Among 10 films with (100) faces, one with a minimum direct gap of 1.4 eV to within 0.1 eV is sought. Candidates are calculated one after another, using PBE in VASP 6.6.1.

The mean nearest-neighbour distance of each candidate is known from earlier calculations and is listed below.

| candidate | crystal structure | film | mean nearest-neighbour distance (Å) |
|---|---|---|---|
| SrZrO3(100) | Pnma | 8.8 Å | 2.130 |
| GaInO3(100) | C2/m | 12.9 Å | 1.930 |
| GaIn2As2N(100) | I-4m2 | 4.0 Å | 2.277 |
| LiAgF2(100) | Pmn2_1 | 6.3 Å | 1.915 |
| In2SbAs(100) | Pmn2_1 | 9.1 Å | 2.716 |
| GaIn4As5(100) | Imm2 | 8.6 Å | 2.591 |
| Mg3ZnO4(100) | I4/mmm | 10.7 Å | 2.116 |
| Al4InSb5(100) | Imm2 | 4.5 Å | 2.666 |
| Ga6AsP5(100) | C2 | 11.8 Å | 2.373 |
| LiBeAs(100) | – | 9 Å, Li at the surface | 2.376 |

The selection relies on a trend seen in earlier results for films with (100) faces: a larger mean nearest-neighbour distance mostly accompanies a smaller minimum direct gap.

GaIn4As5(100) is calculated first. Its minimum direct gap is 0.8 eV. The result is too low. The next candidate therefore has a smaller mean nearest-neighbour distance: LiBeAs(100), at 2.376 Å, which gives 1.4 eV. The value is within the tolerance of the target, so this is the crystal that was looked for, and two runs were needed.